We want to find the biaxial strain in the (001) plane at which SnPb4Se5 (I4/mmm) has a density of 8.26 g/cm³, with a tolerance of 0.03 g/cm³. To do this, we run PET-OMAD-S calculations in UPET 0.3.1 at several settings. The calculations can only be run at the following settings: -2, -1, 0, +1 and +2 %.

We begin at 0 % and obtain 7.95 g/cm³. The result so far is too low. Since stretching a crystal usually lowers its density, the next setting should lie on the side that corrects this, so we ran -1 %, which gave 8.10 g/cm³.

A linear estimate from the last two runs puts the target at roughly -2.1 %. The nearest setting available is -2 %, and the run there yields 8.25 g/cm³. This result meets the target within the tolerance, so we stopped the search at this point.

For reference, all of these runs are collected in the following table, in the order they were carried out.

| strain (%) | density (g/cm³) |
|---|---|
| 0 | 7.95 |
| -1 | 8.10 |
| -2 | 8.25 |